# Which of the crystals that contain cadmium has the wanted mean nearest-neighbour distance

We look for a crystal among 11 crystals that contain cadmium with a mean nearest-neighbour distance of 2.3337 Å. A deviation of up to 0.0200 Å is accepted. Each candidate is calculated separately with the unnamed plane-wave code at the r2SCAN level.

The table below gives the known mean atomic mass of each candidate.

| candidate | structure | mean atomic mass (u) |
|---|---|---|
| CdNiTeSe | R3m | 94.42 |
| MgCdGe2P4 | I-4 | 50.73 |
| BeCd3Se2S2 | Cmm2 | 71.04 |
| Be3CdSeS3 | R3m | 39.32 |
| Mg2Cd2SiSnO8 | Imm2 | 39.16 |
| Zn3CdSe4 | Pmm2 | 78.05 |
| CdAu2SiTe4 | I-42m | 130.60 |
| CdBi2O6 | Pmn2_1 | 69.60 |
| Cd2SiGeAs4 | I-4 | 78.15 |
| Zn3Cd2Te3Se2 | R3m | 96.17 |
| La2TlCdAg4 | P4/mmm | 128.26 |

We pick candidates using earlier results for crystals that contain cadmium. In that group, mean atomic masses and mean nearest-neighbour distances mostly rise together.

We start with Mg2Cd2SiSnO8. The result is 1.9005 Å. This is too low. So we pick a crystal with a higher mean atomic mass: Cd2SiGeAs4, at 78.15 u. It gives 2.4464 Å. From a linear estimate, the target sits at a mean atomic mass of about 70.10 u. CdBi2O6 (69.60 u) is the closest candidate left. We get 2.1131 Å. A straight line through the last two results puts the target at a mean atomic mass of about 75.26 u. Of the remaining candidates, Zn3CdSe4 comes nearest (78.05 u). It gives 2.4785 Å. A straight line through the last two points hits the target near a mean atomic mass of 74.70 u. The best remaining match is BeCd3Se2S2, at 71.04 u. Its result is 2.3367 Å. This crystal matches the target within the tolerance. The search is done.